**Matching a prescribed Debye temperature within a set of crystals that contain silicon**

This section seeks, among 16 crystals that contain silicon, one whose Debye temperature is 316.28 K within 20.00 K. Each candidate is calculated in turn with optB88-vdW in CP2K.

For all candidates, the known mean atomic mass is given in the following table.

| candidate | mean atomic mass (u) |
|---|---|
| AuSi (NiAs type) | 112.53 |
| CoSi2 (fluorite) | 38.37 |
| RuSi (CsCl type) | 64.58 |
| ZrSiS (P4/nmm) | 50.46 |
| SiSn (R-3m) | 73.40 |
| TaSi (rock salt) | 104.52 |
| SiSnC2 (P-4m2) | 42.70 |
| SiSn (zinc blende) | 73.40 |
| SiC (zinc blende) | 20.05 |
| SiGe (zinc blende) | 50.36 |
| HgSiBiN (P3m1) | 112.92 |
| LiInSi (half-Heusler) | 49.95 |
| HgSiPN (P3m1) | 68.41 |
| SiGe (Cm) | 50.36 |
| ZrSiTe (P4/nmm) | 82.30 |
| HfSiGe (Fdd2) | 93.07 |

The choice of the next candidate draws on earlier results for crystals that contain silicon: there, a higher mean atomic mass mostly accompanies a lower Debye temperature. Starting with HgSiBiN, the calculation gives 126.53 K. The result is too low, so the next candidate should have a lower mean atomic mass: ZrSiTe, at 82.30 u, which gives 295.38 K. With the value too low, SiSn (R-3m) follows, having a lower mean atomic mass of 73.40 u. It gives 260.65 K. Against the rule of thumb, SiSn (R-3m) lands further from the target, which shows that mean atomic mass alone does not decide the outcome. The search goes on. Next comes RuSi, chosen for its lower mean atomic mass of 64.58 u because the last result was too low, and it yields 472.12 K. Since the value is too high, a crystal with a higher mean atomic mass is chosen next. This is HgSiPN, with 68.41 u, and it gives 319.70 K. With this result inside the tolerance, the search among crystals ends after five runs.